The aim is to find the thickness of a film with (11-20) faces at which MgZnSe2 (P3m1) has a mean nearest-neighbour distance of 2.4432 Å (tolerance 0.0020 Å). Calculations were run with PET-OMAD-S in UPET 0.3.1. The available settings are limited to 4.1, 6.1, 8.2 and 10.2 Å.

The first run, at 6.1 Å, gives 2.4292 Å. As the result falls short of the target and one run cannot indicate the way to go, a further calculation is done at 8.2 Å, with a result of 2.4314 Å. Still short of the target, though heading the right way. Continuing to 10.2 Å gives 2.4419 Å. The setting 10.2 Å gives 2.4419 Å, which is close enough to 2.4432 Å. This concludes the search, after three runs.

The following table sets out each of these runs in turn, from first to last.

```
thickness (Å)  mean nearest-neighbour distance (Å)
6.1                                         2.4292
8.2                                         2.4314
10.2                                        2.4419
```